Finding the wanted formation energy among crystals of space group P2/m

The question is which of 11 crystals of space group P2/m has a formation energy of −0.32 eV/atom, within 0.07 eV/atom. I calculate the formation energy with PBE+D3 in CP2K, one candidate at a time.

From earlier calculations, the candidates have the following values of mean nearest-neighbour distance.

```json
[
  {"candidate": "GeSn3Te8", "mean nearest-neighbour distance (Å)": 3.02},
  {"candidate": "GaAgH4O4", "mean nearest-neighbour distance (Å)": 1.23},
  {"candidate": "Al5Hg", "mean nearest-neighbour distance (Å)": 2.80},
  {"candidate": "Ca4SnPbO8", "mean nearest-neighbour distance (Å)": 2.22},
  {"candidate": "NaGaH4O4", "mean nearest-neighbour distance (Å)": 1.21},
  {"candidate": "GeSn3S8", "mean nearest-neighbour distance (Å)": 2.53},
  {"candidate": "MgAl5", "mean nearest-neighbour distance (Å)": 2.83},
  {"candidate": "LiGaSeS", "mean nearest-neighbour distance (Å)": 2.56},
  {"candidate": "GeSn3Se8", "mean nearest-neighbour distance (Å)": 2.69},
  {"candidate": "Al5Cd", "mean nearest-neighbour distance (Å)": 2.81},
  {"candidate": "CaMgCd2Cl8", "mean nearest-neighbour distance (Å)": 2.63}
]
```

I let earlier results for crystals of space group P2/m guide the choice. In those, the formation energy is mostly higher where the mean nearest-neighbour distance is larger.

My first calculation is for MgAl5 and gives −0.01 eV/atom. Too high, so I move to a smaller mean nearest-neighbour distance. LiGaSeS has 2.56 Å and comes out at −0.90 eV/atom. A straight line through the last two results puts the target at a mean nearest-neighbour distance of about 2.74 Å. Of the crystals left, GeSn3Se8 comes nearest (2.69 Å), and it gives −0.26 eV/atom. This meets the target −0.32 eV/atom within the tolerance, and the search ends with this crystal.